Target: a mean nearest-neighbour distance of 2.068 Å, within 0.040 Å. Candidates: 12 crystals of space group Immm. Method: PBEsol in GPAW 26.7.0, one candidate per run.

The candidates and their known mean atomic masses:

```
candidate   mean atomic mass (u)
Al3GaTe3Se                    77
Ba3LaBi2                     161
Zr2Hf2TiN5                    66
Co2MoB4                       37
Pt2Mo                        162
GaSnBr5                       84
TaMo3                        117
Rb2PtTe2                     124
Ta2NbC3                       82
MoB4                          28
VW2Si6                        65
Ca2PdO3                       39
```

Earlier results for crystals of space group Immm show that those with a higher mean atomic mass mostly have a larger mean nearest-neighbour distance. This guides the choice of candidates.

1. For GaSnBr5, the first candidate, the mean nearest-neighbour distance is 2.572 Å.
2. This is too high, so the next candidate has a lower mean atomic mass: Co2MoB4, with 37 u. It gives 1.926 Å.
3. Linear estimate from the last two results: a mean atomic mass of about 47 u. The closest remaining candidate is Ca2PdO3, at 39 u. Result: 2.076 Å.

The search ends with this crystal.